## The minimum direct gap across crystals of two elements: looking for a given value

Among 11 crystals of two elements, one with a minimum direct gap of 1.26 eV is wanted. Results within 0.20 eV count as a match. The minimum direct gap comes from r2SCAN calculations in GPAW, done for one candidate after another. The atomic positions and cells were relaxed with PBEsol beforehand.

Each candidate has a known mean atomic mass. These values are given below.

| candidate | mean atomic mass (u) |
|---|---|
| ZnTe (zinc blende) | 96.5 |
| PbTe (rock salt) | 167.4 |
| FeF2 (rutile) | 31.3 |
| Ge3N4 (P6_3/m) | 39.1 |
| BSb (wurtzite) | 66.3 |
| SnO2 (I4_1/amd) | 50.2 |
| BN (wurtzite) | 12.4 |
| SnC (wurtzite) | 65.4 |
| BP (wurtzite) | 20.9 |
| BAs (wurtzite) | 42.9 |
| NaBr (rock salt) | 51.4 |

The choice of candidate follows earlier results. For crystals of two elements, the minimum direct gap mostly falls as the mean atomic mass rises.

The first candidate is Ge3N4. Its minimum direct gap comes out as 2.68 eV. This result is too high. So the next candidate should have a higher mean atomic mass. I chose SnC, with a mean atomic mass of 65.4 u. It gives 1.26 eV. The target of 1.26 eV is met within the tolerance. The search over crystals took two runs.